# Crystals of space group P3m1: selection by effective hole mass

Goal: among 10 crystals of space group P3m1, find one with an effective hole mass of 0.281 mₑ, within 0.007 mₑ. Effective hole mass is calculated one candidate at a time with PBEsol+D3 in GPAW 26.7.0. Minimum direct gap of the candidates, from earlier calculations:

```
candidate	minimum direct gap (eV)
ZnCdTe2	0.8
Al3AsP2	2.4
Ga4SeS3	1.3
Al3SbAs2	0.8
AlGa3P4	1.5
ZnCdSe2	0.7
Ga3AlAs4	0.7
Ga3InSe4	0.5
Ga3AsP2	1.2
CdZnS2	1.4
```

Earlier results on crystals of space group P3m1 show a trend: where minimum direct gap is larger, effective hole mass is mostly larger. Candidates are chosen with this in mind. First candidate: Ga3AsP2. Effective hole mass: 0.164 mₑ. This lies below the target. A crystal with a larger minimum direct gap is tried next: Al3AsP2, at 2.4 eV. The result is 0.310 mₑ. This is too high, so a crystal with a smaller minimum direct gap comes next: AlGa3P4, whose minimum direct gap is 1.5 eV. It gives 0.285 mₑ. That matches the target of 0.281 mₑ, so this crystal is the answer. Search closed after three runs.